## Matching a Young's modulus specification within crystals that contain nitrogen

Using SevenNet 0.13.0 with SevenNet-l3i5, 11 crystals that contain nitrogen are screened one at a time for a Young's modulus of 264.00 GPa, within 7.00 GPa. For each candidate, the formation energy is already known from earlier calculations:

```
candidate     structure  formation energy (eV/atom)
TiMo3N4            P2/m                     -0.7087
Zr5TiN6           P-3m1                     -1.6991
AlGa5P5N             Cm                     -0.3835
Ti4VCN4             R3m                     -1.4443
VMoN2              Pmm2                     -0.7442
Sc2AlGaN4            Cm                     -1.2384
Ti2NbN3           P-3m1                     -1.4935
Y2Sc6AlGaN10         P1                     -1.5616
Sc2AlIn3N6         P2/m                     -0.6364
VFe3N             Pm-3m                     -0.1833
AlGaInN3           P3m1                     -0.5362
```

Among crystals that contain nitrogen, a higher formation energy has mostly gone with a lower Young's modulus in earlier results, and the search uses this as a guide.

1. First up is Ti2NbN3, at 306.25 GPa.
2. With the result too high, the search moves to Sc2AlGaN4, whose formation energy is -1.2384 eV/atom, a higher value. It yields 270.66 GPa.

The crystal meets the requirement, so no further candidates are checked. Total: two runs.